Searching crystals that contain germanium for a target Young's modulus

We look for a crystal with a Young's modulus of 167.4 GPa, give or take 10.0 GPa, among 11 crystals that contain germanium. The Young's modulus is computed for one candidate after another, with MACE-MPA-0 in MACE 0.3.16. For each candidate, the volume per atom from earlier calculations is as follows.

```
candidate,structure,volume per atom (Å³)
Ta2WSi4Ge2,C2,14.562
TaGaGeC,P3m1,16.831
Ge5Sn4Pb,R3m,29.858
V6FeGe,Pm-3,12.724
ZrHfGe2O8,P422,10.571
Pt8Si7Ge,Pm,15.381
GeSnSeS,P4/mmm,24.005
Ni3Si2Ge,Pmm2,12.076
SiGe2Sn3,P3m1,28.045
SiGe3C4,Pm-3m,10.422
SiGePb,Cm,27.641
```

Past results for crystals that contain germanium point the way: a larger volume per atom has mostly come with a lower Young's modulus, and the choice follows from that.

To start, we calculate TaGaGeC and get 58.6 GPa. That is too low, so a crystal with a smaller volume per atom is next: SiGe3C4, whose volume per atom is 10.422 Å³. It gives 289.8 GPa. A straight line through the last two results puts the target at a volume per atom of about 13.815 Å³. Of the candidates left, Ta2WSi4Ge2 comes nearest (14.562 Å³), and it gives 362.3 GPa. This time the rule of thumb did not hold: Ta2WSi4Ge2 took us further from the target. So the volume per atom is not all that matters here. The search goes on. Being too high, this points towards a larger volume per atom. The candidate Pt8Si7Ge, with a volume per atom of 15.381 Å³, gives 169.8 GPa. This crystal meets the requirement, which finishes the search after four runs.